Among 17 crystals that contain arsenic, we look for one whose longitudinal speed of sound comes to 5.20 km/s, with a tolerance of 0.10 km/s. We compute the longitudinal speed of sound candidate by candidate, using r2SCAN in VASP 6.6.1. Each candidate comes with a known mean atomic mass, listed in the table below.

```
candidate        structure  mean atomic mass (u)
Al6As5N               P31m                    46
AlGaIn2Sb2As2         Pmm2                    90
Al4AsP3                 Pm                    34
Al3GaAs3P              R3m                    51
SrAs2O6              P-31m                    37
RbMg4As2P           P4/mmm                    45
Sr2CaAsBr3          P4/mmm                    76
CdSnAs2              P-4m2                    95
Al4As3P               Amm2                    45
Sr3As2                R-3c                    83
BAs            zinc blende                    43
InBAsN                P3m1                    54
AlGa4As5               I-4                    68
Al2GaAs3             I-4m2                    58
Fe3As           Cu3Au type                    61
Al2AsP              Pmn2_1                    40
InBAsP                 R3m                    58
```

The choice follows a trend from earlier results. In crystals that contain arsenic, the longitudinal speed of sound is mostly lower when the mean atomic mass is higher.

For the first candidate, Al2AsP, we obtain 6.96 km/s. With the result above the target, we turn to a higher mean atomic mass. The candidate AlGa4As5 has a mean atomic mass of 68 u and gives 5.24 km/s. The result falls within the tolerance, so this is the crystal the search is after.